The task is to find, among 12 crystals of two elements, one with a maximum zone-centre phonon frequency without LO shift of 435.68 cm⁻¹ within 20.00 cm⁻¹. Candidates are calculated one after another using PBE in CP2K 2026.2. From previous calculations we already know the volume per atom of each candidate. These values are collected in the following table.

```
candidate     structure  volume per atom (Å³)
WMo2              P-3m1                 15.98
IrSi               Pnma                 14.39
CaPd2       cubic Laves                 19.55
Si3Ge              P2/m                 21.19
NiAg3        Cu3Au type                 16.24
RuSi          CsCl type                 12.74
NbB                Cmcm                 11.57
TiOs          CsCl type                 14.79
Ag2Pb      antifluorite                 25.85
LaSc2       cubic Laves                 30.84
ReO3             P6_322                 11.49
TaGe2            P6_222                 16.55
```

Previous work on crystals of two elements shows that a larger volume per atom mostly comes with a lower maximum zone-centre phonon frequency without LO shift, which gives us a sensible order in which to try the candidates. We start with ReO3. Its maximum zone-centre phonon frequency without LO shift is calculated to be 879.77 cm⁻¹. The result is above the target, so we move to a crystal with a larger volume per atom. We choose Ag2Pb (25.85 Å³), which gives 115.06 cm⁻¹. A straight line through the last two results puts the target at a volume per atom of about 19.83 Å³. Of the remaining candidates, CaPd2 comes nearest (19.55 Å³), and it gives 245.69 cm⁻¹. This is too low, so the next candidate should have a smaller volume per atom: IrSi, with 14.39 Å³. It gives 424.85 cm⁻¹. This is the crystal we were looking for, so the search stops here.